### Searching crystals of space group C2/m that contain oxygen for a target band gap

Goal of this workflow: among 10 crystals of space group C2/m that contain oxygen, find one whose band gap is within 0.1 eV of 3.8 eV. The candidates are calculated one at a time in the unnamed plane-wave code at the r2SCAN+D3(BJ) level.

The table below lists the mean atomic mass of each candidate, which is already known.

```
candidate  mean atomic mass (u)
SbBr3O                       75
MgZnH4O4                     16
MgSb2O6                      40
In2Ge2O7                     44
ZnSnO2                       54
MgAs2O6                      30
SiSn3O8                      43
Mg2V2O7                      24
KSn2BiO6                     58
Mg2GeSnO6                    34
```

For crystals of space group C2/m that contain oxygen, earlier calculations suggest that as mean atomic mass rises, band gap tends to fall. The choice of the next candidate follows this trend.

For KSn2BiO6, the first candidate, we get 2.4 eV.

That is too low, so we move to a crystal with a lower mean atomic mass: SiSn3O8, at 43 u. It gives 2.2 eV.

The result for SiSn3O8 moved away from the target, against the rule of thumb, so mean atomic mass is clearly not the only thing that matters. Since we fell short, the next choice is MgZnH4O4, with a lower mean atomic mass of 16 u. Its result is 3.8 eV.

So MgZnH4O4 is the crystal we were looking for, with a value of 3.8 eV, found in three runs.